We search 10 crystals that contain hydrogen for a minimum direct gap of 1.931 eV, within 0.100 eV, calculating one candidate at a time with rSCAN in Quantum ESPRESSO 7.5. The crystal structures were relaxed beforehand with r2SCAN.

The known mean atomic mass of the candidates is as follows.

| candidate | mean atomic mass (u) |
|---|---|
| LiAuH2S2 (Pm) | 45.0 |
| CaH2 (P6_3/mmc) | 14.0 |
| CaH2 (rutile) | 14.0 |
| Rb3SiH7 (P4/mbm) | 26.5 |
| K2PdH4 (I4/mmm) | 26.9 |
| KAuH2S2 (Pm) | 50.4 |
| CaH2 (Pnma) | 14.0 |
| NaLi3H4 (Pmmm) | 6.0 |
| RbAuH2S2 (Pm) | 58.1 |
| K3SiH7 (P4/mbm) | 13.9 |

Earlier results for crystals that contain hydrogen show that those with a higher mean atomic mass mostly have a smaller minimum direct gap. This trend guides the choice of candidates. The search begins with NaLi3H4. Its minimum direct gap is 4.082 eV. This lies above the target. With its higher mean atomic mass of 45.0 u, LiAuH2S2 is calculated next and gives 0.973 eV. A straight line through the last two results puts the target at a mean atomic mass of about 33.0 u. Of the remaining candidates, K2PdH4 comes nearest (26.9 u) and gives 2.974 eV. For the target of 1.931 eV, the computed values and the search rule place the required mean atomic mass between 26.9 u and 45.0 u. No remaining candidate has mean atomic mass in this range, so the search was stopped after three runs. The nearest value obtained was 0.973 eV, for LiAuH2S2.